The density was to come to 5.624 g/cm³, within 0.090 g/cm³, for one of 10 crystals of space group C2/c that contain nitrogen. The candidates were calculated singly with r2SCAN in the unnamed plane-wave code.

For all candidates the mean atomic mass was known in advance:

<table>
<tr><th>candidate</th><th>mean atomic mass (u)</th></tr>
<tr><td>ScAlGaN3</td><td>30.61</td></tr>
<tr><td>Sc2InN3</td><td>41.13</td></tr>
<tr><td>Sc3GaN4</td><td>32.58</td></tr>
<tr><td>Ca2VN3</td><td>28.85</td></tr>
<tr><td>Sc2AlN3</td><td>26.49</td></tr>
<tr><td>ZrHfTiN3</td><td>59.93</td></tr>
<tr><td>Sc2GaN3</td><td>33.61</td></tr>
<tr><td>Sc3InN4</td><td>38.21</td></tr>
<tr><td>Mg3Al2N4</td><td>20.32</td></tr>
<tr><td>YScGaN3</td><td>40.93</td></tr>
</table>

Among crystals of space group C2/c that contain nitrogen, earlier results had shown that the density was mostly higher where the mean atomic mass was higher. The candidates were picked with this in mind. The first candidate was Ca2VN3, with a density of 3.430 g/cm³. Being too low, the result pointed to a higher mean atomic mass. Sc2InN3 (41.13 u) was calculated next and gave 5.785 g/cm³. A linear estimate from the last two results pointed to a mean atomic mass of about 40.29 u. The nearest remaining candidate was YScGaN3 (40.93 u), which gave 5.666 g/cm³. Target met: YScGaN3, with 5.666 g/cm³, after three runs.